We search 15 crystals that contain tin for a band gap of 1.29 eV, with a tolerance of 0.10 eV. Candidates are calculated one by one using PBE+D3 in CP2K 2026.2. The crystal structures were relaxed with PBE before these calculations. Below, the candidates are listed with their known mean atomic mass.

| candidate | structure | mean atomic mass (u) |
|---|---|---|
| Si4SnC5 | P3m1 | 29.11 |
| GeSn3O8 | P3 | 46.40 |
| Cu3Ag3Sn2 | Pm | 93.96 |
| SrSn2PbO6 | I-42m | 62.82 |
| GeSnO4 | I4_1md | 42.56 |
| GeSnO4 | I4_1/a | 42.56 |
| Cu2AgAuSn2 | I4mm | 111.56 |
| MgZn2SnO4 | P-42m | 42.22 |
| Sn4Se5S3 | Cm | 80.49 |
| SiGe3Sn2N8 | C2 | 42.53 |
| ZnHgSnTe3 | P3m1 | 127.91 |
| SnCO4 | I-4 | 32.45 |
| Mg3Sn2O5 | Immm | 39.03 |
| CuAg5Sn2 | Pmm2 | 105.04 |
| SiGeSn2O8 | P3 | 38.84 |

For crystals that contain tin, earlier results link a higher mean atomic mass to a smaller band gap in most cases. The choice of candidates follows this rule. First we calculate GeSn3O8: the band gap is 2.09 eV. Since the value is above the target, the next choice is Sn4Se5S3, whose mean atomic mass is higher at 80.49 u. The result is 0.40 eV. Drawing a straight line through the last two results gives a mean atomic mass of about 62.54 u for the target. Next, then, is SrSn2PbO6 (62.82 u), with 1.23 eV. The search ends with this crystal, which meets the target after three runs.